At which shear strain between [11-20] and [1-100] does the band gap of BN (P6_3/mmc) come to 5.32 eV, within 0.01 eV? Runs with HSE06 in Quantum ESPRESSO 7.5 were made to find out. Before these calculations, the structures had been relaxed with r2SCAN+rVV10. Runs were possible only at the following settings: 0, +2.25, +4.5 and +6.75 %.

The run at 0 % came first and gave 5.50 eV. With the first run already at the end of the available settings and its result too high, only one side was left to search. The run at +2.25 % followed and gave 5.42 eV.

A straight line through the last two runs reached the target at about +5.1 %. The nearest setting available, +4.5 %, gave 5.32 eV. The result fell within the tolerance, and no further runs were needed.